## Control of the volume per atom of BaLiP (P-62m) by the biaxial strain in the (0001) plane

To find where the volume per atom of BaLiP (P-62m) equals 26.002 Å³ within 0.060 Å³, we vary the biaxial strain in the (0001) plane and calculate each setting with MACE-MPA-0 in MACE. We compute this quantity only at 0, +0.8, +1.6 and +2.4 %.

At 0 %, the calculation yields 25.612 Å³. With the current value too low, we turn to +0.8 %, because stretching a crystal usually gives it more volume. This run yields 25.885 Å³. The last step goes the right way but not far enough, so we continue to +1.6 %, which gives 26.162 Å³. Between +0.8 % and +1.6 %, two adjacent settings, the result passes through the target of 26.002 Å³ without either run landing within the tolerance. The better of the two is +0.8 %, at 25.885 Å³. A linear estimate puts the crossing at roughly +1.14 %.

For reference, the table below gives each run in chronological order.

| strain (%) | volume per atom (Å³) |
|---|---|
| 0 | 25.612 |
| 0.8 | 25.885 |
| 1.6 | 26.162 |